There are 9 crystals of space group Pm that contain phosphorus to choose from. We want one whose bulk modulus is 48 GPa, within 1 GPa, and we calculate one candidate at a time with PET-MAD-S 1.6 in UPET. The formation energy of each candidate has been calculated before. These results are collected below.

\begin{tabular}{lr}
\hline
candidate & formation energy (eV/atom) \\
\hline
Ga3In3Sb5P & -0.2387 \\
Al3GaSb2AsP & -0.3893 \\
AlIn5As4P2 & -0.4086 \\
Ga10Sb7As2P & -0.2704 \\
Ga4Sb2AsP & -0.3230 \\
Al4In2As5P & -0.5330 \\
Zr4GeP7 & -1.0312 \\
AlGa5As3P3 & -0.5039 \\
Al2In2As3P & -0.4996 \\
\hline
\end{tabular}

For crystals of space group Pm that contain phosphorus, earlier results suggest a pattern. Where the formation energy is higher, the bulk modulus is mostly lower. We let this guide the search. The search opens with AlIn5As4P2, whose bulk modulus turns out to be 61 GPa. The value is above the target. We therefore choose Ga10Sb7As2P, which has a higher formation energy of −0.2704 eV/atom, and obtain 54 GPa. Too high. To bring the value down, we move to a higher formation energy. The next candidate is Ga3In3Sb5P with −0.2387 eV/atom, and it gives 48 GPa. The calculation for Ga3In3Sb5P gives 48 GPa, which is close enough. This is the answer.